### Finding the thickness of a film with (11-20) faces that gives GaInF6 (R-3) a chosen band gap

The task is to find the thickness of a film with (11-20) faces at which the band gap of GaInF6 (R-3) reaches 6.732 eV, within 0.030 eV. We answer this with HISS calculations in the unnamed plane-wave code. Before these calculations, the structures had been relaxed with r2SCAN. Calculations are available only at the following settings: 5.2, 7.8, 10.3 and 12.9 Å.

We start at 5.2 Å and obtain 7.276 eV. The first run used the setting at one end of the available range, and its result was too high. That leaves only the settings on one side, so the workflow moves on to 7.8 Å, which gives 6.915 eV.

That step helped but did not reach the target. A run further on, at 10.3 Å, gives 6.831 eV. The result moved toward the target without reaching it, so the next run goes further, to 12.9 Å, and gives 6.728 eV. With 6.728 eV at 12.9 Å, the target is met, after four runs.